The task is to find the shear strain between [1-100] and [11-20] at which Zr2HfS6 (P-3m1) has a minimum direct gap of 1.72 eV, within 0.01 eV. Calculations with r2SCAN, run in VASP, provide the answer. The structures themselves come from an earlier relaxation with r2SCAN+D3(BJ). The available runs cover 0, +0.75, +1.5 and +2.25 % and nothing in between.

At +1.5 %, the first calculation yields 1.75 eV. That is too high, and a single run does not show which way to go, so a second run follows at +0.75 %. It gives 1.78 eV.

A linear estimate based on the last two runs lands at about +2.25 %, so the next run uses +2.25 %, the nearest available setting. It gives 1.72 eV. This lies close enough to the target to end the search.